Our target is an extinction coefficient at 193 nm of 1.91 for CuInS2 (P-4m2), within 0.01, and the setting to vary is the share of S replaced by Se. Each run is a PBEsol calculation in VASP. Any answer has to come from a short list, since runs are available at 0, 12.5, 62.5, 87.5 and 100 % and nowhere in between.

At 0 %, the starting point, the result is 1.73. The search began at an extreme setting, and the result came out too low. That leaves settings on one side only. Trying 12.5 % next gives 1.75. The change was in the right direction, though too small. Pushing on to 87.5 % gives 1.86. The last step went the right way but not far enough, so the next run is at 100 %, further on. It gives 1.91. That lies within the tolerance, and no further runs are needed.